**Locating a prescribed maximum zone-centre phonon frequency without LO shift among crystals of two elements**

Among 10 crystals of two elements, a crystal is sought whose maximum zone-centre phonon frequency without LO shift lies within 30.0 cm⁻¹ of 228.5 cm⁻¹. The maximum zone-centre phonon frequency without LO shift is obtained candidate by candidate from PET-MAD-S 1.6+D3(BJ) calculations in UPET 0.3.1. Earlier calculations give the following values of the volume per atom for the candidates.

```
candidate          volume per atom (Å³)
ZrS2 (CdI2 type)                  22.72
GaTe (C2/m)                       30.32
AlN (zinc blende)                 10.33
RuAs2 (Pnnm)                      16.64
InTe (P6_3/mmc)                   35.42
SiC (wurtzite)                    10.26
RbI (CsCl type)                   41.89
HgSe (P3_221)                     26.71
B6Sb (R-3m)                       10.14
ScN (zinc blende)                 14.25
```

The choice among the candidates draws on earlier results for crystals of two elements, in which those with a larger volume per atom mostly have a lower maximum zone-centre phonon frequency without LO shift.

The search started from ScN, for which the calculated maximum zone-centre phonon frequency without LO shift is 504.9 cm⁻¹.

Because the result is too high, a candidate with a larger volume per atom followed, namely ZrS2 with 22.72 Å³. The calculated value is 324.5 cm⁻¹.

A straight line through the last two results places the target at a volume per atom of about 27.23 Å³. Of the remaining candidates, HgSe comes nearest, at 26.71 Å³, and it gave 226.1 cm⁻¹.

The result matches the target of 228.5 cm⁻¹, so this is the crystal that was looked for.